Biaxial strain in the (0001) plane required for a target volume per atom in Pt4Bi7Sb (R3)

The aim is the biaxial strain in the (0001) plane at which Pt4Bi7Sb (R3) has a volume per atom of 25.25 Å³, within 0.03 Å³. Runs with PBEsol in VASP 6.6.1 are used to find it. The available settings are limited to -1.6, -0.8, 0, +0.8 and +1.6 %.

The first run, at −0.8 %, gives 24.79 Å³.

So far the value was too low. The next setting, 0 %, lies on the side indicated by the fact that stretching a crystal usually gives it more volume. Its result was 24.95 Å³.

By a straight line through the two latest values, the target lies at about +1.50 %. At +1.6 %, the nearest setting, the result is 25.25 Å³.

The target is reached at +1.6 %, with 25.25 Å³. In total, three runs were needed.